I want to find which of 10 crystals of four elements has an effective hole mass of 0.9 mₑ, within 0.1 mₑ. I calculate the effective hole mass for one candidate at a time with PBEsol in CP2K 2026.2. Listing the band gap of each candidate, taken from calculations done before:

| candidate | band gap (eV) |
|---|---|
| YScAl2N4 (Fmmm) | 0.6 |
| LuYV2O8 (I-4m2) | 2.9 |
| CaTa2SnO7 (Imma) | 1.2 |
| V2BiSbO8 (P422) | 0.9 |
| Cs2ScInH6 (Fm-3m) | 1.0 |
| ZrHf2TiO8 (Cm) | 2.9 |
| Cs4CdAsP (R3m) | 0.6 |
| Ba2CdHgSe4 (Pmn2_1) | 0.9 |
| ZrTi2Pb3O9 (Cmmm) | 2.0 |
| LiGaSiO4 (C2/m) | 3.4 |

For crystals of four elements, earlier results suggest that when the band gap is larger, the effective hole mass is mostly larger as well. That guides my next pick.

For Cs2ScInH6, the first candidate, the result is 0.6 mₑ. That is too low, so next is a crystal with a larger band gap: CaTa2SnO7, at 1.2 eV. It gives 0.9 mₑ. Good enough: this crystal meets the target, and it took two runs.